# Finding the share of Mo replaced by Ru that gives Mo (bcc) a target volume per atom

This search looks for the share of Mo replaced by Ru that brings the volume per atom of Mo (bcc) to 15.41 Å³ within 0.08 Å³, using the unnamed plane-wave code with PBE. The set of settings that can be run is fixed to 0, 25, 50, 75 and 100 %.

We start at 50 % and get 15.05 Å³. Since the result falls short and a single run shows no direction, we check 75 % as well. There the value is 14.70 Å³. From the last two runs, a linear estimate lands at about 24 %. The closest setting we have is 25 %. There the value is 15.38 Å³. This meets the target within the tolerance. The search took three runs in total.